For In4Se3S (single layer), we search for the biaxial strain in its plane that yields a mean nearest-neighbour distance of 2.67 Å, allowing a deviation of 0.01 Å. Each trial is a calculation with PBE in VASP 6.6.1. Runs can be made at 0, +1, +2 and +4 %, but not at values in between or beyond these.

The search opens with a run at +1 %, and the result is 2.64 Å. The result up to this point is too low. It is known that stretching a crystal usually moves its atoms apart, so the setting has to be shifted accordingly, and with +2 % the calculation gives 2.65 Å.

A straight line through the last two runs reaches the target at about +4.0 %. The nearest available setting is +4 %, and there the result is 2.67 Å. That is within the tolerance around the target of 2.67 Å, which brings the search to an end.